**The lattice parameter b of Sb2TeSe2 (R-3m) as a function of the share of Se replaced by S**

We look for the share of Se replaced by S that brings the lattice parameter b of Sb2TeSe2 (R-3m) to 4.0642 Å, with a tolerance of 0.0050 Å. The calculations use PBE+D3(BJ) as implemented in the unnamed plane-wave code. Runs are only possible at the following settings: 0, 25, 50, 75 and 100 %.

We start at 100 %, which gives 4.0178 Å.

Next came 75 %, which gave 4.0373 Å. It was chosen because the first run, made at the outermost setting, had produced a value that was too low, leaving only the settings on one side.

A straight line through the last two runs reaches the target at about 41 %. The nearest available setting is 50 %, which gives 4.0626 Å.

The result falls within the tolerance, which completes the search in three runs.

Here are all of the runs from this part, in the order in which they were made.

```
share replaced (%)   b (Å)
100                 4.0178
75                  4.0373
50                  4.0626
```